### Matching a wanted phonon-limited resistivity at 300 K with one of the crystals that contain gold

Here the search runs over crystals, not settings: 11 crystals that contain gold, each calculated in turn with r2SCAN in the unnamed code, until one has a phonon-limited resistivity at 300 K of 15.44 μΩ cm within 0.40 μΩ cm. We start from the Drude plasma energy values of the candidates, which come from earlier calculations:

<table>
<tr><th>candidate</th><th>structure</th><th>Drude plasma energy (eV)</th></tr>
<tr><td>NbAu3</td><td>P4/mmm</td><td>6.271</td></tr>
<tr><td>TaAu3</td><td>P4/mmm</td><td>6.530</td></tr>
<tr><td>InAu2Pd</td><td>P4/mmm</td><td>6.755</td></tr>
<tr><td>BaAuSi2Ge</td><td>I4mm</td><td>4.949</td></tr>
<tr><td>InAg2Au</td><td>P4/mmm</td><td>8.487</td></tr>
<tr><td>In3Au2</td><td>P-3m1</td><td>7.628</td></tr>
<tr><td>ZrAu</td><td>P4/nmm</td><td>4.488</td></tr>
<tr><td>InAgAu2</td><td>I-4m2</td><td>7.648</td></tr>
<tr><td>In3Ni2Au</td><td>Cmmm</td><td>5.205</td></tr>
<tr><td>InAu2Sb</td><td>P-6m2</td><td>6.322</td></tr>
<tr><td>Cu3Au</td><td>Cu3Au type</td><td>7.599</td></tr>
</table>

We can use a trend from earlier results: in crystals that contain gold, a higher Drude plasma energy usually comes with a lower phonon-limited resistivity at 300 K.

First comes NbAu3: 13.66 μΩ cm.

That is too low, so the next crystal should have a lower Drude plasma energy: In3Ni2Au, with 5.205 eV. It gives 12.46 μΩ cm.

The rule of thumb fails for In3Ni2Au: its result moved away from the target. The Drude plasma energy is not the whole story, so we go on. Since the value is too low, the next candidate has a lower Drude plasma energy: ZrAu with 4.488 eV, giving 15.78 μΩ cm.

So this is the crystal we wanted, found after three runs.